Target: a mean nearest-neighbour distance of 3.3109 Å, within 0.0500 Å, for one of 8 crystals of two elements. Calculations are done one at a time with PBE+D2 in ABINIT. Candidates with their known mean atomic mass:

```
candidate             mean atomic mass (u)
BeS (wurtzite)                        20.5
Rb2Te (antifluorite)                  99.5
Rb2Se (antifluorite)                  83.3
MgO (rock salt)                       20.2
GaN (rock salt)                       41.9
Rb2S (antifluorite)                   67.7
ZrCl4 (P2/c)                          46.6
GaP (wurtzite)                        50.3
```

Guide for the choice: in earlier results for crystals of two elements, mean atomic mass and mean nearest-neighbour distance mostly rise together.

Run 1 is Rb2Te. Result: 3.6561 Å. Since the value is too high, a crystal with a lower mean atomic mass is chosen next. This is Rb2Se, with 83.3 u, and it gives 3.4562 Å. Linear estimate: target at a mean atomic mass near 71.5 u. Of the remaining candidates, Rb2S at 67.7 u comes closest. Result: 3.3299 Å. This is the crystal that was looked for, so the search stops here.